For NiSi (Pnma), the aim is to find the biaxial strain in the (001) plane at which the mean nearest-neighbour distance comes to 2.2909 Å within 0.0010 Å. Calculations with MACE-MPA-0, carried out in MACE 0.3.16, settle the matter. It should be kept in mind that the available settings are restricted to -2.4, -1.2, 0, +1.2 and +2.4 %, and no calculation can be performed between or beyond them.

A first calculation at 0 % yields 2.2830 Å.

It is known that stretching a crystal usually moves its atoms apart. With the current value too low, this fixes the side on which the search must continue, and the run with +1.2 % returned 2.2903 Å.

That is close enough to 2.2909 Å, so no further run is needed.